Finding the biaxial strain in the (001) plane that gives BP (zinc blende) its target maximum zone-centre phonon frequency without LO shift

This memo tracks a search: for BP (zinc blende), what biaxial strain in the (001) plane brings the maximum zone-centre phonon frequency without LO shift to 793.3 cm⁻¹ within 4.0 cm⁻¹? Each run uses PBEsol in ABINIT 10.8.3. The settings available for runs are -3, -1.5, 0, +1.5 and +3 %, and only those.

Our first run is at -1.5 %. It comes out at 829.8 cm⁻¹. Too high so far. One run is not enough to know which way to go, so a second one at +1.5 % follows, giving 793.8 cm⁻¹. The search ends here, since this is within the tolerance. Total: two runs.